**Looking among crystals that contain indium for a given volume per atom**

Target: a volume per atom of 28.8 Å³ (tolerance 0.6 Å³) among 10 crystals that contain indium. I run PET-OMAD-S in UPET on one candidate after another.

For all candidates the mean atomic mass is known beforehand, as listed here:

| candidate | mean atomic mass (u) |
|---|---|
| Ga2InSbAs2 (I-4m2) | 87.6 |
| Ga2In2Sb3P (Cmm2) | 95.7 |
| AlGa2In3As6 (C222) | 80.0 |
| AlGa4InSb6 (Cm) | 95.9 |
| AlIn3N4 (P3m1) | 53.4 |
| Y3Al2InN6 (P3m1) | 43.3 |
| Al4GaIn2N7 (Imm2) | 36.1 |
| Li5In4 (P-3m1) | 54.9 |
| AlGa2InP4 (Pm) | 50.6 |
| Al2GaInP4 (P-42m) | 45.3 |

My choice follows earlier results for crystals that contain indium, in which a higher mean atomic mass mostly came with a larger volume per atom. I begin with AlIn3N4 and get 14.2 Å³. Since the value is too low, I pick AlGa4InSb6, whose mean atomic mass is higher at 95.9 u. Result: 29.6 Å³. A straight line through the last two results puts the target at a mean atomic mass of about 93.7 u. Of the candidates left, Ga2In2Sb3P is nearest (95.7 u), and it gives 29.1 Å³. Ga2In2Sb3P meets the target with 29.1 Å³, after three runs.